### Which of the crystals of two elements reaches a given maximum zone-centre phonon frequency without LO shift

This part of the data set asks which of 8 crystals of two elements has a maximum zone-centre phonon frequency without LO shift of 227.3 cm⁻¹, within 30.0 cm⁻¹. The maximum zone-centre phonon frequency without LO shift is calculated for one candidate at a time with LDA in VASP.

The following table collects the mean nearest-neighbour distance of the candidates, as found in earlier calculations.

| candidate | mean nearest-neighbour distance (Å) |
|---|---|
| HfCu (CsCl type) | 2.74 |
| Ag2S (antifluorite) | 2.61 |
| GeO2 (P3_221) | 1.74 |
| SiGe3 (R3m) | 2.41 |
| TiCu (P4/nmm) | 2.54 |
| Be5Co (F-43m) | 2.12 |
| LiF (zinc blende) | 1.82 |
| MgZn (WC type) | 2.79 |

Among crystals of two elements, earlier results suggest that the maximum zone-centre phonon frequency without LO shift mostly falls as the mean nearest-neighbour distance rises. The search uses this to choose the next candidate.

First, Ag2S is calculated. Its maximum zone-centre phonon frequency without LO shift is 86.1 cm⁻¹. Too low, so the next choice is SiGe3, whose mean nearest-neighbour distance is smaller (2.41 Å). The result is 397.1 cm⁻¹. A linear estimate from the last two results places the target near a mean nearest-neighbour distance of 2.52 Å. The closest remaining candidate is TiCu, at 2.54 Å. It gives 315.7 cm⁻¹. The closest result in this search was 315.7 cm⁻¹, for TiCu. According to the results and the rule used to choose candidates, the wanted crystal would need a mean nearest-neighbour distance between 2.54 Å and 2.61 Å. Among the candidates not yet tried, none lies in that range, so the search closes without a match.